The task is to find, among 9 films that contain aluminium, one with an electron affinity of 3.99 eV ± 0.06 eV. Candidates are calculated one after another with HSE06@PBE in GPAW 26.7.0. Before these calculations, the crystal structures had been relaxed with PBEsol.

Before the search starts, the band gap of the candidates is already available from earlier calculations. The values are collected here.

| candidate | crystal structure | film | band gap (eV) |
|---|---|---|---|
| Al2GaAs3(100) | I-4m2 | 10.0 Å | 1.4 |
| AlIn3N4(11-20) | P3m1 | 5.1 Å | 1.4 |
| AlIn3P4(11-20) | P3m1 | 4.1 Å | 2.8 |
| AlIn4As2P3(010) | Cm | 6.2 Å | 1.1 |
| GaAlN2(100) | Pmn2_1 | 9.4 Å | 3.7 |
| InAlSb2(110) | I-42d | 6.7 Å | 0.6 |
| Al3As2P(010) | Cc | 6.0 Å | 0.9 |
| Al5As3P2(100) | Imm2 | 7.9 Å | 1.9 |
| Al8In2O15(0001) | – | 11 Å, In at the surface | 3.7 |

Among films that contain aluminium, a larger band gap has mostly gone together with a smaller electron affinity in earlier results. The search uses this as a guide.

Starting with InAlSb2(110), the calculated electron affinity is 4.45 eV.

The value is too high, so the search turns to a larger band gap: AlIn4As2P3(010), at 1.1 eV, gives 4.50 eV.

The rule of thumb fails for AlIn4As2P3(010), whose result moved away from the target. The band gap is not all that counts, and further candidates are tried. Because the last result exceeds the target, Al5As3P2(100) is taken next for its larger band gap of 1.9 eV. Its result is 4.01 eV.

The deviation is within the tolerance. The crystal sought has therefore been found after three runs.